## Finding the thickness of a film with (110) faces that sets the surface energy of PbSe (rock salt)

Goal: the thickness of a film with (110) faces where PbSe (rock salt)'s surface energy comes to 0.178 J/m², within 0.006 J/m². Calculations are done with PBE in FLEUR MaX-R8.1. We can run the calculation at 4.4, 8.8, 13.2 and 17.6 Å only.

The calculation at 13.2 Å comes first. It gives 0.285 J/m².

The value is above the target. The direction is not yet known. A second run at 4.4 Å gives 0.180 J/m². This is within the tolerance. The search ends.